The runs below seek the biaxial strain in the (0001) plane at which AlGaSeS (P3m1) has a minimum direct gap of 1.7 eV, within 0.1 eV. All of them were carried out with optB88-vdW in SIESTA. Structural relaxation was done in a separate, earlier step with PBE+D3(BJ), and the values here were computed on the resulting structures. Calculations in this data set can be run only at -1.2, 0, +1.2 and +2.4 %, and no intermediate settings are available.

The initial run is made at -1.2 % and gives 2.0 eV. The search began at one end of the settings, where the result turned out too high. Only one direction was left open after that, and the following run, at 0 %, gave 1.7 eV. As this lies within the tolerance of the target, the search ended at this point.